Which of 11 films that contain silicon has an ionisation energy of 5.2 eV, within 0.1 eV? The ionisation energy is calculated with PBE in VASP, one candidate at a time.

Values of the mean nearest-neighbour distance from earlier calculations are collected below for all candidates.

```
candidate       crystal structure                    film  mean nearest-neighbour distance (Å)
MgSiO3(001)                  Pnma                   7.2 Å                               1.8222
HfPtSi(110)          half-Heusler                   4.3 Å                               2.5352
Lu2Si2O7(110)                C2/m                  10.7 Å                               1.7417
CoMoSi(110)                     –  8 Å, Co at the surface                               2.3218
ZrSiN2O(010)                   Cc                  11.5 Å                               1.7278
ZnSiN2(100)                Pna2_1                  10.6 Å                               1.7748
Si3SnC4(11-20)                R3m                   6.4 Å                               1.8603
ZnSiP2(11-20)                P3m1                   9.5 Å                               2.2404
CdSiN2(11-20)                 R3m                   4.8 Å                               1.8201
SiO2(001)                P4_12_12                  10.6 Å                               1.6004
Si2GeN4(010)               P2_1/m                   7.5 Å                               1.7151
```

Among films that contain silicon, a larger mean nearest-neighbour distance has mostly gone with a lower ionisation energy in earlier results. The search uses this as a guide.

1. CoMoSi(110) is the first candidate. Its ionisation energy is 4.7 eV.
2. Too low. Next comes ZnSiP2(11-20), whose mean nearest-neighbour distance is smaller at 2.2404 Å, and it gives 4.9 eV.
3. Si3SnC4(11-20) follows, as its mean nearest-neighbour distance of 1.8603 Å is smaller and the last result was too low. The result is 5.2 eV.

This matches the target of 5.2 eV within the tolerance, and after three runs the crystal sought has been found.